**MoTe2 (P6_3/mmc): strain along [11-20] under uniaxial stress required for a given volume per atom**

For MoTe2 (P6_3/mmc), the strain along [11-20] under uniaxial stress giving a volume per atom of 25.042 Å³, to within 0.030 Å³, was sought through a series of calculations with rev-vdW-DF2 in VASP. Calculations could be carried out only at -2, -1, 0, +1 and +2 %.

The search began at 0 %, where the calculation gave 25.351 Å³.

The value so far was too high. Since stretching a crystal usually gives it more volume, the next run used −2 %, which gave 25.058 Å³. This met the tolerance, and the search stopped after two runs.